## Finding the pressure that gives Ga2SeS2 (P-3m1) a target lattice parameter c

At which pressure does the lattice parameter c of Ga2SeS2 (P-3m1) come to 9.50 Å, within 0.03 Å? To answer this, PBE+D3(BJ) calculations are run in VASP 6.6.1 at several settings. Only the settings 0, 1, 2 and 4 GPa can be computed.

The starting point is 0 GPa, and the result there is 9.57 Å.

The next setting follows from the fact that pressure usually shortens the lattice parameters. Since the value so far is too high, the run is made at 1 GPa, and the result is 9.41 Å.

The target of 9.50 Å lies between the results for 0 GPa and 1 GPa, which are neighbouring settings, but neither result is within the tolerance. The closest is 0 GPa, with 9.57 Å. A straight line between the two results reaches the target at about 0.4 GPa.